We look for a band gap of 1.0 eV, within 0.1 eV, among 11 crystals of space group Pmn2_1. Each candidate is calculated separately. The method is PBEsol+D3(BJ), the program GPAW. The structures used here come from an earlier relaxation with r2SCAN.

Each candidate's mean atomic mass is known in advance. It is listed below.

| candidate | mean atomic mass (u) |
|---|---|
| Ga2SbAs | 84 |
| Mg2GaAgS4 | 44 |
| GaAgHg2S4 | 88 |
| Ga2SeS | 63 |
| GaCd2AgS4 | 66 |
| Zn2GaAgS4 | 55 |
| Al2SbAs | 63 |
| In2SbAs | 107 |
| Zn2SeS | 60 |
| Mg3Zn3Se4S2 | 54 |
| Ga2AsN | 57 |

Earlier results for crystals of space group Pmn2_1 show a pattern. Those with a higher mean atomic mass mostly have a smaller band gap. We use this to choose the next candidate. First we calculate GaAgHg2S4. Its band gap is 0.2 eV. The value is below the target. Next comes Ga2SeS, whose mean atomic mass is lower at 63 u. The result is 1.5 eV. Linear estimate puts the mean atomic mass at about 73 u, so GaCd2AgS4 (66 u) is next. It gives 1.0 eV. This crystal meets the target of 1.0 eV. The search ends after three runs.